# Crystals of space group R3m that contain phosphorus: selection by density

The density of 13 crystals of space group R3m that contain phosphorus is calculated one by one with PBE (VASP) until one reaches 2.95 g/cm³ within 0.10 g/cm³. Candidates with their known mean atomic mass:

| candidate | mean atomic mass (u) |
|---|---|
| Y2Ni3PCl | 60.0 |
| ScAgPBr | 65.9 |
| K4BeAsP | 38.8 |
| AlGa2InP4 | 50.6 |
| Ga5SbP4 | 59.4 |
| Ga7As5P2 | 66.0 |
| Ga6BiPO14 | 40.1 |
| Al4SbP3 | 40.3 |
| Al3InAs3P | 56.4 |
| Ga3InSbP3 | 67.3 |
| Ti2AlPt2P | 90.6 |
| Al2GaInP4 | 45.3 |
| B2PN | 16.7 |

For crystals of space group R3m that contain phosphorus, earlier results give a trend: where the mean atomic mass is higher, the density is mostly higher. The choice of candidates follows this. Start with AlGa2InP4: 3.79 g/cm³. Too high, so the search moves to a lower mean atomic mass. Al4SbP3, with 40.3 u, gives 2.92 g/cm³. This crystal fits. No further candidates checked.